### Finding a crystal with a chosen band gap among crystals that contain oxygen

Here we ask which of 12 crystals that contain oxygen comes within 0.20 eV of a band gap of 1.56 eV. Calculations with HSE06@PBE in GPAW are run for one candidate after another. The crystal structures had been relaxed beforehand with PBE+D3(BJ). The mean atomic mass of the candidates is already available and is listed here.

| candidate | structure | mean atomic mass (u) |
|---|---|---|
| CaH2O2 | P-3m1 | 14.82 |
| ZrHfO4 | P-3m1 | 55.62 |
| SnPbO2 | P4mm | 89.48 |
| MgCdSn2O4 | Pm | 54.77 |
| Si2CO2 | I-4m2 | 20.04 |
| Zn2CdSn3O6 | P4mm | 57.94 |
| ZnSn3O4 | Amm2 | 60.69 |
| AlIO | Pmmn | 56.63 |
| ZrSnO4 | P-3m1 | 45.66 |
| RbNaBr2O8 | R3m | 33.02 |
| ZnSn2O3 | P2_1/m | 58.47 |
| SeO3 | C2/m | 31.74 |

Earlier results for crystals that contain oxygen show that those with a higher mean atomic mass mostly have a smaller band gap. We use this to guide the choice among the candidates. The search opens with ZrHfO4, whose calculated band gap is 6.03 eV. The result is above the target. We therefore move to a higher mean atomic mass and try SnPbO2 (89.48 u), which gives 1.12 eV. That is too low, so next we take a crystal with a lower mean atomic mass: ZnSn3O4, whose mean atomic mass is 60.69 u. It gives 1.34 eV. Too low. The next candidate should have a lower mean atomic mass, so we pick ZnSn2O3, with 58.47 u, and get 1.26 eV. ZnSn2O3 did not behave as the rule of thumb suggested: its result moved away from the target. So the mean atomic mass is not the whole story, and we keep searching. We are too low, which points to a crystal with a lower mean atomic mass. With 56.63 u, AlIO fits, and it gives 3.06 eV. The value lies above the target, so we turn to Zn2CdSn3O6, whose mean atomic mass of 57.94 u is higher. It comes out at 1.45 eV. The search ends with Zn2CdSn3O6, whose result of 1.45 eV meets the target of 1.56 eV after six runs.